### Finding the pressure that gives BaMgSe2 (R-3m) a target minimum optical phonon frequency

At which pressure does the minimum optical phonon frequency of BaMgSe2 (R-3m) come to 100.5 cm⁻¹, within 0.9 cm⁻¹? To answer this, MACE-MPA-0 calculations are run in MACE at several settings. Only the settings 0, 2, 4 and 6 GPa can be computed.

The first run, at 0 GPa, gives 94.5 cm⁻¹.
The first run used the setting at one end of the available range, and its result was too low. Only settings on one side of it remain, so the next run uses 2 GPa, which gives 100.5 cm⁻¹.
This result is within the tolerance, so the search ends here.